Which of 15 crystals of space group I-4 has a formation energy of −1.03 eV/atom, within 0.09 eV/atom? The formation energy is calculated for one candidate at a time with r2SCAN in VASP 6.6.1. The volume per atom of each candidate, known from earlier calculations, is listed below.

| candidate | volume per atom (Å³) |
|---|---|
| BaZrHfPbO6 | 14.319 |
| AlInAg2Te4 | 32.338 |
| MgAg2SiTe4 | 31.218 |
| Si2Ge4SnPb | 25.185 |
| CsLiWO4 | 20.675 |
| Sc2CdTe4 | 37.468 |
| AgGeBO4 | 11.969 |
| MgCu2GeTe4 | 28.448 |
| MgCdGe2As4 | 24.947 |
| ZrHfTiSiSe8 | 22.598 |
| Hg5Te4Se | 34.315 |
| AlInCu2Te4 | 28.828 |
| MgHgPb2As4 | 29.661 |
| Sc2CdS4 | 26.906 |
| Mg2SiGeP4 | 21.372 |

The choice is guided by earlier results for crystals of space group I-4, in which the formation energy is mostly higher where the volume per atom is larger.

Calculation begins with CsLiWO4, whose formation energy is −2.43 eV/atom. Too low, so the search turns to a larger volume per atom, choosing MgAg2SiTe4 (31.218 Å³), which gives −0.34 eV/atom. A straight line through the last two results puts the target at a volume per atom of about 27.737 Å³. Of those left, MgCu2GeTe4 comes nearest (28.448 Å³) and gives −0.33 eV/atom. Against the rule of thumb, MgCu2GeTe4 lies further from the target, a sign that volume per atom is not all that counts. To lower the result, ZrHfTiSiSe8, with a smaller volume per atom of 22.598 Å³, is calculated next: −0.99 eV/atom. The search ends here, as this crystal fulfils the requirement.